## Target mean nearest-neighbour distance for CrWSn2S8 (single layer): scan of biaxial strain in its plane

The mean nearest-neighbour distance of CrWSn2S8 (single layer) is to reach 2.307 Å within 0.001 Å. The biaxial strain in its plane needed is found by calculations with PET-OMat-S in UPET. Only the settings 0, +1.5, +3 and +4.5 % are available for runs.

At +4.5 %: 2.313 Å.

+1.5 % comes next, because the value is too high and stretching a crystal usually moves its atoms apart. It yields 2.302 Å.

The last two runs, joined by a straight line, put the target near +2.9 %. At +3 %, the closest setting available: 2.307 Å.

Done: +3 %, 2.307 Å, after three runs.